This section looks for the biaxial strain in the (0001) plane that gives MnFeAs (P-62m) a mean nearest-neighbour distance of 2.403 Å, within 0.002 Å. All runs use PET-OMat-S in UPET 0.3.1. Calculations are available only at -2, -1, 0, +1 and +2 %.

At 0 %, the first run gives 2.428 Å.

A result that is too high calls for a change of setting. The change is chosen because stretching a crystal usually moves its atoms apart. -2 % is taken next. It yields 2.404 Å. The target of 2.403 Å is reached within the tolerance. The search ends after two runs.